### Searching among crystals that contain scandium for a given bulk modulus

There are 17 crystals that contain scandium to choose from. We want one whose bulk modulus is 58 GPa, within 7 GPa, and we calculate one candidate at a time with PET-OMAD-S in UPET 0.3.1. Before we begin, it helps to see what is known. Earlier calculations give the following mean nearest-neighbour distances for the candidates.

```
candidate    structure  mean nearest-neighbour distance (Å)
ScAlGaN3          I4mm                                2.029
ScAlGaInSe6         R3                                2.581
La3Lu4ScS12         Pm                                2.643
ScZn2Au        Heusler                                2.735
YSc2InN4         I-4m2                                2.235
YSc2GaN4           R3m                                2.235
Sc2AsP          P4/mmm                                2.668
ScInN2           P-3m1                                2.271
Y2Sc3InN6           Cm                                2.266
Sc4GaN5           R-3m                                2.203
Sc2Al3GaN6        C2/m                                2.070
Na3ScIn2S6        C2/m                                2.666
NaSc2AgTe4      P4/mmm                                2.916
Sc2AlGaN4       P4/mmm                                2.137
ScAl2Sb3         P-6m2                                2.841
YSc2InN4          R-3m                                2.282
ScAl2N3          I-4m2                                1.941
```

Earlier results for crystals that contain scandium show that those with a larger mean nearest-neighbour distance mostly have a lower bulk modulus. We use this to guide the choice.

We start the search with Sc4GaN5 and obtain 193 GPa. The value is above the target. We therefore choose ScAl2Sb3, which has a larger mean nearest-neighbour distance of 2.841 Å, and obtain 66 GPa. Drawing a straight line through the last two results, we expect the target near a mean nearest-neighbour distance of 2.881 Å. The closest remaining candidate is NaSc2AgTe4 at 2.916 Å, and it gives 55 GPa. We are now within the tolerance, so this is the crystal the search was meant to find.